Aim: among 8 crystals that contain gallium, find one with an effective hole mass of 0.436 mₑ (tolerance 0.040 mₑ). Each candidate is calculated in turn with RPBE+D3, using GPAW. Structures were relaxed beforehand with PBE+D3(BJ). Previously calculated band gap per candidate:

```
candidate,band gap (eV)
Ga8Se5S3 (P3m1),1.2
Ga4In4Se5S3 (P3m1),0.7
Ga8SeS7 (P3m1),1.6
Ga2In2TeSe3 (P3m1),0.3
GaSbI3Cl3 (P3),1.8
GaInSe2 (C2/m),0.7
GaBAsN (P-6m2),0.7
AlGa5N6 (P-6m2),1.6
```

For crystals that contain gallium, a larger band gap has mostly gone with a larger effective hole mass in earlier results. This guides the choice here.

For Ga4In4Se5S3, taken first, the calculated effective hole mass is 0.279 mₑ. Since the last result is too low, tried Ga8SeS7 (a larger band gap, 1.6 eV) and got 0.415 mₑ. Match found: this is the crystal that was looked for. Search closed.